**Identifying a crystal with a specified shear modulus among crystals that contain sulfur**

The shear modulus of 13 crystals that contain sulfur is calculated one candidate after another with MACE-MPA-0 in MACE 0.3.16, until one is within 1.00 GPa of 24.41 GPa. From earlier calculations, the volume per atom of each candidate is known. The values are given in the following table.

| candidate | volume per atom (Å³) |
|---|---|
| HfNb3S8 (Cmmm) | 21.0 |
| Sc2GaInS6 (P-6m2) | 22.3 |
| PbS (NiAs type) | 27.6 |
| CsCrS2 (R-3m) | 22.9 |
| Mg2InCuS4 (I-42m) | 22.6 |
| Li2ZnSnS4 (I-4) | 21.8 |
| Na2GaInS4 (I-4) | 25.5 |
| Mn2CdSe2S (Imm2) | 26.4 |
| MgHg4S5 (I-4m2) | 26.3 |
| ZrTiSe3S (Amm2) | 24.1 |
| MgCdSeS (Pmm2) | 26.7 |
| Zn3HgSe2S2 (P3m1) | 23.6 |
| YTiSO6 (P312) | 11.3 |

Earlier results for crystals that contain sulfur show that those with a larger volume per atom mostly have a lower shear modulus. This was used to guide the choice.

CsCrS2 is calculated first. Its shear modulus is 30.29 GPa. Because the result is too high, Na2GaInS4 is calculated next, as its volume per atom of 25.5 Å³ is larger. It gives 12.24 GPa. From the last two results, a linear estimate gives roughly 23.7 Å³ for the volume per atom. The candidate left that comes nearest is Zn3HgSe2S2 (23.6 Å³). It gives 24.09 GPa. Since the result agrees with 24.41 GPa, this crystal is the one that was looked for.